### Adjusting pressure to reach a target Fermi velocity in TaAgRu2 (Heusler)

This search finds the pressure that brings the Fermi velocity of TaAgRu2 (Heusler) to 3.23 ×10⁵ m/s, with a tolerance of 0.02 ×10⁵ m/s. All runs were done with PBEsol in VASP. Only the settings 0, 5, 10, 15 and 20 GPa can be used here, so any value in between has to be judged from these runs.

Run 1 is at 0 GPa and yields 3.04 ×10⁵ m/s. We began at the edge of the range of settings, and the value fell short. The search can only continue on the remaining side, and the next candidate is 10 GPa, giving 3.23 ×10⁵ m/s. This falls inside the tolerance, so no further runs are needed. In total the search took two runs.